At which share of Al replaced by In does the Debye temperature of GaAlN2 (P3m1) reach 597 K, within 10 K? Calculations with SevenNet-0+D3(BJ) in SevenNet answer this. The available settings are limited to 0, 33.3, 66.7 and 100 %.

The search starts at 100 %, with a result of 435 K.

The result of the first run, made at an end of the range, is too low. Only settings on one side are left, and 33.3 % comes next, giving 593 K.

This is within the tolerance. The search is complete after two runs.